# Minimum direct gap of Al2GaN3 (P3m1) as a function of strain along [0001] under uniaxial stress

For Al2GaN3 (P3m1), the strain along [0001] under uniaxial stress that gives a minimum direct gap of 2.66 eV within 0.01 eV is determined with PBE, using GPAW. No settings other than 0, +1, +2 and +3 % can be used for runs.

A first run is made at 0 % and gives 2.75 eV.

The first run was made at one end of the available settings, and its value was too high. Only settings on one side remain, so +2 % was run next. It gave 2.56 eV.

A linear estimate from the last two runs places the target at about +0.9 %. The run is made at +1 %, the nearest available setting, and gives 2.66 eV.

With this, 2.66 eV is reached within the tolerance, and no further setting is tried.